Which of the crystals of space group P4mm has the wanted density

The task is to find, among 12 crystals of space group P4mm, one with a density of 10.6 g/cm³, within 0.3 g/cm³. Candidates are calculated one by one with r2SCAN in GPAW.

The following table gives the mean atomic mass, known in advance, for all candidates:

| candidate | mean atomic mass (u) |
|---|---|
| TiNi3Ru3Mo | 78 |
| LiBiSe2 | 93 |
| YCd2PC | 71 |
| Rb2Cu2TeSe | 84 |
| Ti2SnPbO6 | 52 |
| YScAl2N4 | 30 |
| HfTiPb2O6 | 74 |
| NaSr2SiI | 71 |
| Hf2TaWN2 | 125 |
| Zr2TaWN2 | 96 |
| Ti2TaWN2 | 81 |
| Hf2TiMoN4 | 70 |

Earlier work on crystals of space group P4mm links mean atomic mass to density. A higher mean atomic mass mostly comes with a higher density. The choice of candidates follows this.

First comes LiBiSe2. The calculated density is 6.1 g/cm³. Since the result is too low, the next choice is Hf2TaWN2, with a higher mean atomic mass of 125 u. The calculation gives 14.4 g/cm³. Too high. Next comes Zr2TaWN2, whose mean atomic mass is lower at 96 u. Its result is 10.8 g/cm³. This is within the tolerance. The search is complete.